Using PBE+D3(BJ) in VASP, runs on VWSe2N2 (P4/mmm) are made at several values of biaxial strain in the (001) plane until the maximum atomic spin moment comes to 1.127 μB, within 0.030 μB. Only the settings -3, -1.5, 0, +1.5 and +3 % were available for the calculations.

The first run, at −3 %, gave 0.262 μB. Because the first run was made at the extreme setting and its result was too low, the search can proceed in one direction only. The run at 0 % followed and gave 0.926 μB. A linear estimate from the last two results places the target near +0.9 %. The run at +1.5 %, the closest setting available, gave 1.042 μB. The last two results, joined by a straight line, indicate roughly +2.6 %. At +3 %, the closest setting, the result was 1.110 μB. The result agrees with the target of 1.127 μB within the tolerance, so no further runs are needed. The search took four runs.